We are looking for a crystal with a defect formation energy of 2.684 eV, give or take 0.100 eV, among 13 gallium vacancies. Each candidate is calculated in turn with PET-MAD-S 1.6+D3(BJ), using UPET.

Values of outward shift of the neighbours already calculated for the candidates:

```
candidate   crystal structure                                                                  defect  mean outward shift of neighbours (Å)
GaInTeSe                    –                                     Ga vacancy, sheet, cell of 35 atoms                                 -0.56
ScGa3C3              P6_3/mmc                              Ga vacancy (4-fold site), cell of 55 atoms                                  0.07
Ga2TeSe                  P3m1                              Ga vacancy (site 4 of 8), cell of 47 atoms                                 -0.33
GaAlSb2                    Pm                              Ga vacancy (site 2 of 3), cell of 23 atoms                                 -0.25
Ga2In2Se3S               P3m1                              Ga vacancy (site 2 of 2), cell of 31 atoms                                 -0.59
Sc3AlGa2N6               C2/m                                            Ga vacancy, cell of 35 atoms                                  0.12
GaIn3Se4                 P3m1                                            Ga vacancy, cell of 31 atoms                                 -0.56
Al2Ga2As3P              P-4m2   Ga vacancy, +0.5% biaxial strain in the (001) plane, cell of 31 atoms                                 -0.16
Ga4SeS3                  P3m1                              Ga vacancy (site 1 of 4), cell of 31 atoms                                 -0.63
GaCuSe2                 I-42d                                            Ga vacancy, cell of 31 atoms                                 -0.16
GaSb              zinc blende                                            Ga vacancy, cell of 31 atoms                                 -0.32
Ga7Sb4As3                  Cm                              Ga vacancy (site 4 of 7), cell of 27 atoms                                 -0.29
GaS                      R-3m  Ga vacancy, +2.4% biaxial strain in the (0001) plane, cell of 63 atoms                                 -0.60
```

As a guide: in earlier results for gallium vacancies, a larger outward shift of the neighbours usually came with a higher defect formation energy.

The first candidate is the Ga vacancy in ScGa3C3, and its defect formation energy comes out as 3.672 eV. That is too high, so a crystal with a smaller outward shift of the neighbours is next: the Ga vacancy in Al2Ga2As3P, whose outward shift of the neighbours is -0.16 Å. It gives 3.914 eV. The Ga vacancy in Al2Ga2As3P went the wrong way, contrary to the rule of thumb. Clearly outward shift of the neighbours does not settle the matter on its own, and we carry on. Since that is too high, the Ga vacancy in Ga2TeSe is run next for its smaller outward shift of the neighbours (-0.33 Å). It gives 1.892 eV. By a linear estimate the target sits at an outward shift of the neighbours of about -0.26 Å, so the next candidate is the Ga vacancy in GaAlSb2, with -0.25 Å, the nearest of those left. Result: 2.631 eV. The Ga vacancy in GaAlSb2 meets the target with 2.631 eV, after four runs in all.